A screen of sulfur-doped crystals by change in volume per atom

Among 14 sulfur-doped crystals, the search looks for one with a change in volume per atom of 5.080 % (within 0.300 %). Each candidate is calculated separately with PBE in Quantum ESPRESSO.

The table below lists the distance to the site's neighbours of each candidate, taken from earlier calculations.

```
candidate    crystal structure                                                            defect  mean distance to neighbours (Å)
AgCl                 rock salt                                         S-doped, cell of 32 atoms                            2.553
Zr4CN3                    Cmmm                                         S-doped, cell of 32 atoms                            2.490
Si3N4                   P6_3/m                                         S-doped, cell of 28 atoms                            2.140
Mg2BeCd2Te5                R3m                                         S-doped, cell of 30 atoms                            2.525
ZnGeN2                     R3m                                         S-doped, cell of 28 atoms                            2.358
LaCl3                   P6_3/m                                         S-doped, cell of 24 atoms                            3.301
Ga2PN                    P-4m2                                         S-doped, cell of 32 atoms                            2.474
Ba2LaCu3O7                Pmmm                                         S-doped, cell of 26 atoms                            2.163
YScAlN3                   P3m1                                         S-doped, cell of 24 atoms                            2.418
SiGeN2O                     Cm                                         S-doped, cell of 30 atoms                            2.278
Zn4TeSe3                 P-43m                                         S-doped, cell of 32 atoms                            2.381
In2AsP                    C222  S-doped, +1% biaxial strain in the (110) plane, cell of 32 atoms                            2.693
TaNb4CN4                 P-6m2                                         S-doped, cell of 40 atoms                            2.361
BaClF                   P4/nmm                                         S-doped, cell of 24 atoms                            3.325
```

Among sulfur-doped crystals, earlier results suggest that the change in volume per atom mostly falls as the distance to the site's neighbours rises. The search uses this to choose the next candidate.

1. The search starts with S-doped In2AsP, whose change in volume per atom turns out to be 0.139 %.
2. The last result is too low, so a crystal with a smaller distance to the site's neighbours is next: S-doped Si3N4, whose distance to the site's neighbours is 2.140 Å. It gives 4.982 %.

This is the crystal that was looked for, found after two runs.